Calculations with RPBE in Quantum ESPRESSO 7.5 were performed for one candidate at a time, in order to identify among 9 crystals that contain sodium one whose band gap is 1.20 eV, within 0.10 eV. Prior to these calculations, the structures were relaxed with PBEsol. For all candidates, the mean atomic mass is known in advance, as listed below.

```json
[
  {"candidate": "NaVSe2 (R-3m)", "mean atomic mass (u)": 57.97},
  {"candidate": "NaZnSb (P4/nmm)", "mean atomic mass (u)": 70.04},
  {"candidate": "NaMgSb (P4/nmm)", "mean atomic mass (u)": 56.35},
  {"candidate": "NaZnAs (P4/nmm)", "mean atomic mass (u)": 54.43},
  {"candidate": "Na2LiTlF6 (Fm-3m)", "mean atomic mass (u)": 37.13},
  {"candidate": "Na2LiAlF6 (Fm-3m)", "mean atomic mass (u)": 19.39},
  {"candidate": "NaBS2 (P2_1/c)", "mean atomic mass (u)": 24.48},
  {"candidate": "NaNO3 (R-3c)", "mean atomic mass (u)": 17.00},
  {"candidate": "NaCaSb (P4/nmm)", "mean atomic mass (u)": 61.61}
]
```

In the search, use was made of the tendency, seen in earlier results for crystals that contain sodium, of a higher mean atomic mass to go mostly with a smaller band gap.

A value of 0.00 eV was obtained for the first candidate, NaZnSb.

As the value fell short of the target, NaVSe2, whose mean atomic mass is lower at 57.97 u, was calculated next and gave 0.00 eV.

This result is too low, so a candidate with a lower mean atomic mass was taken next: NaZnAs, with a mean atomic mass of 54.43 u. It gave 0.61 eV.

Too low a result led to the choice of a crystal with a lower mean atomic mass, namely Na2LiTlF6 (37.13 u), which yielded 3.58 eV.

The search for a crystal with a target of 1.20 eV ended without success. It was inferred from the results and from the guiding rule that the mean atomic mass of such a crystal should lie between 37.13 u and 54.43 u. No untried candidate was available in this range, and the closest result recorded was NaZnAs's, at 0.61 eV.